**Target band gap within crystals that contain chlorine**

Which of 11 crystals that contain chlorine has a band gap of 2.608 eV, within 0.200 eV? The band gap is calculated with r2SCAN in VASP, one candidate at a time.

Candidates and their formation energy, known from earlier calculations:

```
candidate            formation energy (eV/atom)
Cs2Tl2Br3Cl3 (Fmm2)                     −1.4752
KYBr2Cl2 (R3m)                          −2.2978
Cs3P2Cl9 (P-3m1)                        −1.4203
BaClF (P4/nmm)                          −3.6433
RbCl (rock salt)                        −2.2148
Bi2Cl5F (I4/mmm)                        −1.2745
CsMgCl3 (R-3m)                          −2.2635
Li5PS4Cl2 (Amm2)                        −1.4212
TlCl (rock salt)                        −1.1575
Cu2H3ClO3 (R-3m)                        −0.8687
Tl2SnCl6 (Fm-3m)                        −1.2336
```

Earlier results for crystals that contain chlorine show that those with a higher formation energy mostly have a smaller band gap. This guides the choice here.

The first candidate is RbCl. Its band gap comes out at 5.556 eV. Above the target. A higher formation energy is tried with TlCl (−1.1575 eV/atom), which gives 2.717 eV. This is the crystal that was sought, and the search ends.